To determine which of 8 crystals that contain fluorine has a refractive index at 193 nm of 1.4 (tolerance 0.1), successive HSE06 calculations were performed in VASP 6.6.1, one candidate at a time. For reference, the previously calculated minimum direct gap of each candidate is given in the table.

```
candidate                  minimum direct gap (eV)
TlSbF8 (Amm2)                                3.471
CsCdF3 (cubic perovskite)                    6.513
NaCdF3 (cubic perovskite)                    6.471
VTlF8 (Amm2)                                 4.191
NbTlF8 (Amm2)                                4.291
KCdF3 (cubic perovskite)                     6.848
RbCdF3 (cubic perovskite)                    6.782
CaF2 (fluorite)                              9.581
```

For crystals that contain fluorine, previous calculations indicate that those with a larger minimum direct gap mostly have a lower refractive index at 193 nm, and the next candidate was chosen on this basis.

The first candidate, TlSbF8, gave a refractive index at 193 nm of 1.7. With the result above the target, the search moved to RbCdF3, whose minimum direct gap is larger at 6.782 eV, and obtained 1.6. The result lies above the target. The next candidate, CaF2, has a larger minimum direct gap (9.581 eV) and gave 1.5. This crystal thus satisfies the target of 1.4 and concludes the search.